Among crystals that contain sodium: which crystal has the effective electron mass we need

Our candidates are 9 crystals that contain sodium. The goal is an effective electron mass of 0.224 mₑ, within 0.030 mₑ. Each calculation uses LDA in GPAW 26.7.0 and covers one crystal. The geometry of each crystal was relaxed earlier, using PBEsol.

We already know the minimum direct gap of each candidate from earlier calculations:

```
candidate,minimum direct gap (eV)
Na2SnSe3 (P-1),0.960
Na4HgP2 (R-3m),1.000
Na6CdI8 (Fm-3m),2.431
Na3LiS4 (P-3m1),1.188
Na2SnO3 (Cmcm),1.998
CsRbNaYCl6 (F-43m),4.913
NaAg3S2 (Ibam),1.455
NaReO4 (I4_1/amd),3.907
NaMgBO3 (C2/c),3.638
```

Earlier results give us a rule of thumb for crystals that contain sodium. When the minimum direct gap is larger, the effective electron mass is mostly larger too. This guides which candidate we try. We begin with CsRbNaYCl6 and get 0.841 mₑ. This is too high, so we go to a crystal with a smaller minimum direct gap. That is NaReO4, with 3.907 eV. Its result is 2.998 mₑ. The result for NaReO4 moved away from the target. That goes against the rule of thumb. So the minimum direct gap is not all that counts. The search goes on. We are above the target. So we look for a smaller minimum direct gap. Na2SnSe3, at 0.960 eV, gives 0.199 mₑ. It meets the target within the tolerance. We have found our crystal.